A worked search through crystals that contain gallium for a given band gap

Here it is shown how one of 13 crystals that contain gallium can be found with a band gap within 0.060 eV of 0.306 eV. Each calculation is made with SCAN in VASP 6.6.1 and covers a single candidate. Before these calculations, the crystal structures had been relaxed with PBEsol.

For all candidates, the mean atomic mass is known in advance. It is given in the table below.

| candidate | mean atomic mass (u) |
|---|---|
| Ga2In4As5P (Cm) | 83.69 |
| AlGa2InAs2N2 (Pmm2) | 57.39 |
| AlGaInP3 (Pmm2) | 50.74 |
| Ga2In2Bi3Sb (Pm) | 139.72 |
| GaInAsN (P3m1) | 68.37 |
| Al4GaSb3P2 (R3m) | 60.49 |
| AlGa2InSb4 (R3m) | 96.04 |
| GaInN2 (Cm) | 53.14 |
| AlGaSbAs (Pmm2) | 73.35 |
| Al2GaInN4 (P-42m) | 36.82 |
| GaIn2N3 (P-3m1) | 56.90 |
| AlGaIn2Se6 (P-6m2) | 80.02 |
| Ga2In4Sb2AsP3 (Cm) | 84.17 |

Earlier results for crystals that contain gallium show that those with a higher mean atomic mass mostly have a smaller band gap. This is used to guide the choice of the next candidate.

First, GaIn2N3 is calculated, and a value of 0.856 eV is found. This result is too high, so a crystal with a higher mean atomic mass is chosen next: AlGaIn2Se6, whose mean atomic mass is 80.02 u. It gives 0.000 eV. By a linear estimate through the last two points, a mean atomic mass of about 71.76 u would be needed. Of the candidates not yet calculated, AlGaSbAs comes nearest, at 73.35 u, and its result is 0.311 eV. This result lies within the tolerance, and the search among the crystals is stopped here after three runs.